## Matching a target density within crystals of three elements

I look for a density of 9.67 g/cm³, within 0.30 g/cm³, among 9 crystals of three elements. Each candidate is calculated separately with PBEsol in SIESTA. The mean atomic mass of each candidate is already known:

\begin{tabular}{lr}
\hline
candidate & mean atomic mass (u) \\
\hline
LiTaO3 (R3c) & 47.2 \\
KYO2 (R-3m) & 40.0 \\
SrNbO3 (Imma) & 45.7 \\
Al2GaP3 (P3m1) & 36.1 \\
MnCoPt2 (P3m1) & 126.0 \\
KSrH3 (cubic perovskite) & 25.9 \\
CuAg2Sn (Pmn2\_1) & 99.5 \\
Al2SbAs (P3m1) & 62.7 \\
Mg2Ni3B (R-3m) & 39.2 \\
\hline
\end{tabular}

I rely on a trend seen in earlier results for crystals of three elements: a higher mean atomic mass usually means a higher density.

Starting with Al2GaP3: 2.90 g/cm³.

That is below the target. Next is Al2SbAs, with a higher mean atomic mass of 62.7 u. Result: 3.97 g/cm³.

Too low a result was obtained, and the next candidate, CuAg2Sn, was picked for its higher mean atomic mass of 99.5 u. Its result is 9.74 g/cm³.

This is the crystal I was looking for.